The share of Co replaced by Cu is sought at which Co (fcc) has a density of states near the Fermi level of 1.03 states/eV per atom (tolerance 0.04 states/eV per atom). Runs are done with PBE in GPAW 26.7.0. The search is confined to 0, 25, 50 and 100 %, since runs are possible at these settings only.

Starting at 25 %, the result is 1.12 states/eV per atom. Too high. With one point the trend is unknown, so 50 % is tried next, giving 1.03 states/eV per atom. The search ends here, since the result is close enough to the target. Total: two runs.